Find the biaxial strain in the (001) plane at which ZrHf3O8 (P-42m) has a band gap of 4.208 eV, within 0.020 eV. The runs use PW91 in GPAW 26.7.0. All crystal structures had first been relaxed with PBEsol. The available settings are limited to -1, 0, +1 and +2 %.

We begin at 0 % and obtain 4.414 eV. Too high. A single run does not tell the direction, so we try -1 % as well and get 4.457 eV. That went the wrong way, so the next setting is +1 %, across from the earlier runs. It yields 4.217 eV. This lies within the tolerance, so the search ends after three runs.